**Looking for the strain along [100] under uniaxial stress that gives B3PN2 (Imm2) the wanted transverse strain**

Looking for the strain along [100] under uniaxial stress that puts the transverse strain of B3PN2 (Imm2) at −0.290 % to within 0.030 %, using PET-OMAD-S calculations in UPET. The available settings are limited to -1.6, -0.8, +0.8 and +1.6 %, and the answer must be sought among these.

The first run, at −1.6 %, gives 0.276 %. With the value too high and knowing that a crystal that is stretched in one direction usually shrinks across it, we step over to +0.8 %. That run gives −0.183 %. From a straight line through the two latest results, the target should be near +1.36 %. At +1.6 %, the closest option, the result is −0.305 %. That matches −0.290 % within the tolerance. Search finished.